Screening crystals that contain lithium for a required formation energy

The task is to find which of 11 crystals that contain lithium has a formation energy of -0.68 eV/atom, within 0.03 eV/atom. The formation energy is computed with r2SCAN in GPAW, one candidate at a time.

Previous calculations provide the volume per atom for every candidate:

| candidate | structure | volume per atom (Å³) |
|---|---|---|
| LiCdH2 | P4/mmm | 11.84 |
| LiNi2Sn | Heusler | 13.15 |
| LiI | rock salt | 27.45 |
| Li2SiN2 | I4/mmm | 13.97 |
| LiBi | CsCl type | 23.49 |
| LiAl2Rh | Heusler | 13.57 |
| CaLiGaAs2 | P3m1 | 21.35 |
| Li3NbTe3Se | R3m | 35.11 |
| LiPtSi | half-Heusler | 15.47 |
| Li2Cu2TeSe | P4mm | 17.67 |
| LiBi | R-3m | 24.21 |

Earlier results for crystals that contain lithium show that those with a larger volume per atom mostly have a lower formation energy. We use this to guide the choice of the next candidate. The calculation for LiPtSi, our first candidate, returns -0.55 eV/atom. That is above the target, so the next candidate should have a larger volume per atom: Li2Cu2TeSe, whose volume per atom is 17.67 Å³. It gives -0.67 eV/atom. That result is within the tolerance, so this crystal is the one sought.